The aim of this part of the work was to locate the share of Ge replaced by Si for which the volume per atom of Co3NiGe2 (Pm) equals 10.933 Å³ within a tolerance of 0.050 Å³. The calculations were carried out with r2SCAN in VASP. Since runs are possible only at 0, 25, 50, 75 and 100 %, the answer is restricted to these values.

Starting at 0 %, we obtain 11.400 Å³. With the first run at the edge of the range giving too high a value, the search could continue in one direction only, and the run at 50 % then gave 10.951 Å³. This value lies within the tolerance, so the search was complete after two runs.